# Biaxial strain in its plane needed for a given band gap in ZrHf4Se10 (single layer)

Question: at which biaxial strain in its plane does the band gap of ZrHf4Se10 (single layer) reach 0.69 eV, within 0.03 eV? Calculations with PBEsol in CP2K answer it. The accessible settings are limited to 0, +1.2, +2.4 and +4.8 %.

The search starts at 0 %, which gives 0.40 eV. The value from the first run, taken at an end of the range, is too low. This leaves the settings on one side only, and +1.2 % comes next, giving 0.55 eV.

A linear estimate from the last two runs gives about +2.3 %. The next run uses the nearest setting, +2.4 %, and gives 0.68 eV. This lies within the tolerance of the target, so no further run is needed. Total: three runs.